Which of 10 crystals that contain sodium has a longitudinal speed of sound of 6.64 km/s, within 0.20 km/s? The longitudinal speed of sound is calculated for one candidate at a time. The calculations use MACE-MPA-0 in MACE 0.3.16. The mean atomic mass is already available for all candidates. The table gives it.

```
candidate       structure  mean atomic mass (u)
NaLuBiI            P4/mmm                   133
KNaTaNbO6            Pmmm                    43
NaBiTe2              Fdd2                   122
Na2Ga2Si3GeO12         P1                    27
NaC              I4_1/acd                    18
NaLuO2           I4_1/amd                    57
NaLi4Ag3S4          P-43m                    42
NaLaTa2O6           Fm-3m                    62
NaScPBr               R3m                    45
Na2Li4MnCl8        I4/mmm                    27
```

Earlier results cover crystals that contain sodium. In them, the longitudinal speed of sound is mostly lower where the mean atomic mass is higher. This helps decide which candidate to try.

Start with NaScPBr. The calculation gives 4.53 km/s. The value falls short. So the search moves to a lower mean atomic mass. Next is NaC, with 18 u. It yields 6.56 km/s. This is the crystal we were looking for.